### Finding a crystal with a given band gap among crystals of space group P-43m

I search 14 crystals of space group P-43m for a band gap of 1.68 eV, within 0.07 eV, calculating each candidate in turn with PBE in the unnamed code.

From earlier calculations I already have the formation energy for every candidate:

```
candidate,formation energy (eV/atom)
Mn4Al4Co3NiSi4,-0.433
Ga3InN4,-0.255
CuAg3I4,-0.333
Ta3SiGe4,0.868
GaIn3P4,-0.274
Na3CuI4,-1.035
Ag4SO,-0.091
Ge5Sn3,0.038
NaSc3HgSb4,-0.299
Ca4MgGe4Pb3,-0.289
ZnCd3Te4,-0.456
GaSb3N4,0.752
Si3Sn5,0.142
NbCu3S4,-0.625
```

Earlier results for crystals of space group P-43m show that those with a higher formation energy mostly have a smaller value of band gap. I use this to choose the next candidate. First I calculate CuAg3I4 and get 1.10 eV. Below the target. A crystal with a lower formation energy comes next, NbCu3S4 with −0.625 eV/atom, giving 1.66 eV. With this crystal the search is complete after two runs.